# Identifying a crystal with a specified formation energy among crystals of space group Pm

We sought the crystal among 11 crystals of space group Pm whose formation energy is −0.89 eV/atom, within 0.02 eV/atom. The formation energy was calculated for one candidate at a time with r2SCAN+D3(BJ) in GPAW 26.7.0. The candidates and their known mean atomic mass are listed below.

| candidate | mean atomic mass (u) |
|---|---|
| WMo3S8 | 60.68 |
| TiMoTeSe2S | 76.90 |
| Be4IBr6Cl | 56.49 |
| In8Se7S | 93.96 |
| W3MoTe2Se3S3 | 102.98 |
| WMo3Se8 | 91.95 |
| WMo3Te8 | 124.37 |
| PtSnSe3S | 97.13 |
| Nb2W2Se7S | 94.86 |
| Pt2Se3S | 109.86 |
| In3SbTe6 | 123.18 |

For crystals of space group Pm, earlier results indicate that the formation energy is mostly higher where the mean atomic mass is higher. The choice of candidates follows this trend.

We started with In8Se7S, which gave −0.68 eV/atom. To lower the result, the next candidate needed a lower mean atomic mass. TiMoTeSe2S, with 76.90 u, gave −0.88 eV/atom. It is therefore the crystal that was looked for. The search required two runs.